**Selecting from crystals that contain scandium by maximum zone-centre phonon frequency without LO shift**

The question here is which of 14 crystals that contain scandium has a maximum zone-centre phonon frequency without LO shift of 379 cm⁻¹, within 20 cm⁻¹. The maximum zone-centre phonon frequency without LO shift was calculated with PET-OMAD-S in UPET 0.3.1, for one candidate at a time. The table below lists the mean atomic mass of each candidate, which is already known.

| candidate | mean atomic mass (u) |
|---|---|
| CaSc2Si2 (P4mm) | 37 |
| Sc5Ga2N7 (C2/m) | 33 |
| Sc3Hf (P-6m2) | 78 |
| Sc3InC (Pm-3m) | 52 |
| LiSc2Pt (Heusler) | 73 |
| Lu2Sc3N5 (Immm) | 55 |
| Sc6InB2Sb (P4/mmm) | 53 |
| ScAl2InN4 (I-4) | 34 |
| YScAl2N4 (P2/m) | 30 |
| Sc2Al3Ga2N7 (Cm) | 29 |
| YScAl4N6 (Cm) | 27 |
| Sc2O3 (R-3c) | 28 |
| ScB3N4 (P-43m) | 17 |
| ScH2Cl (P6/mmm) | 21 |

Earlier results for crystals that contain scandium show that those with a higher mean atomic mass mostly have a lower maximum zone-centre phonon frequency without LO shift. We use this to guide the choice of candidates. The first candidate is Sc3Hf, whose maximum zone-centre phonon frequency without LO shift comes out as 174 cm⁻¹. This is below the target, so we turned to LiSc2Pt, whose mean atomic mass of 73 u is lower. Its result is 392 cm⁻¹. The search is complete: this is the crystal being looked for.